## Adjusting the formation energy of GaPO4 (P3_121) by share of Ga replaced by Al

At which share of Ga replaced by Al does GaPO4 (P3_121) have a formation energy of -2.6069 eV/atom, within 0.0300 eV/atom? Calculations with PBE in Quantum ESPRESSO 7.5 provide the answer. It is worth keeping in mind that the runs are limited to a fixed set of settings, namely 0, 33.3, 66.7 and 100 %.

Our first run is at 0 %. It gives -2.0979 eV/atom. Since the first run, made at the end of the range, gave a value that was too high, every setting that could lower it lies on the same side. We take 66.7 % next and find -2.4474 eV/atom. From a straight line through the two latest points, the target should lie near 97 %. The closest setting available, 100 %, yields -2.6227 eV/atom. This result is close enough to the target of -2.6069 eV/atom, and the search stops after three runs.